Among 11 crystals of space group C2/m, one with a band gap of 2.988 eV (tolerance 0.100 eV) is sought. Each candidate is calculated in turn at the PBEsol level in Quantum ESPRESSO 7.5.

Values of mean nearest-neighbour distance for each candidate, from earlier calculations, are listed below.

| candidate | mean nearest-neighbour distance (Å) |
|---|---|
| Mg2GeSnO6 | 1.986 |
| Na2In3AgS6 | 2.654 |
| TiO2 | 1.851 |
| Ni3Se4 | 2.388 |
| Hg2Pd3PtTe6 | 2.669 |
| TaVS5 | 2.239 |
| Zr7HfN8 | 2.257 |
| TiIr3O8 | 1.959 |
| TaNbO5 | 1.926 |
| Ga4GeO8 | 1.857 |
| Ca2CdC3N6 | 1.529 |

In earlier results for crystals of space group C2/m, mean nearest-neighbour distance and band gap mostly change in opposite directions. Candidates are chosen accordingly.

For Na2In3AgS6, the first candidate, the calculated band gap is 0.804 eV.

The result falls short of the target. The next candidate has a smaller mean nearest-neighbour distance: TiIr3O8 (1.959 Å), which gives 0.000 eV.

With TiIr3O8 the deviation increased, against the expected trend. The mean nearest-neighbour distance alone does not account for the result, so further runs follow. Since the value is below the target, Ca2CdC3N6 is chosen next for its smaller mean nearest-neighbour distance of 1.529 Å. It yields 2.925 eV.

The result matches the target, which identifies this crystal as the one sought and ends the search.